This search looks for the biaxial strain in the (0001) plane at which the phonon-limited hole mobility at 300 K normal to the strained plane of SnS2 (CdI2 type) equals 14 cm²/(V s), to within 2 cm²/(V s). All runs are done with PBE+D3(BJ) in Quantum ESPRESSO 7.5. Mobilities combine HSE06 bands (VASP) with GGA electron–phonon couplings (Quantum ESPRESSO). A run can be set up at -1.6, -0.8, 0, +0.8 and +1.6 %, but not at any other setting.

A first run at +0.8 % gives 46 cm²/(V s). This is above the target, and one run cannot tell which way to move. A second run at −0.8 % gives 25 cm²/(V s). A straight line through the last two points crosses the target at about −1.64 %. Of the available settings, −1.6 % is nearest. It gives 13 cm²/(V s). That lies within the tolerance around the target of 14 cm²/(V s). The search stops here.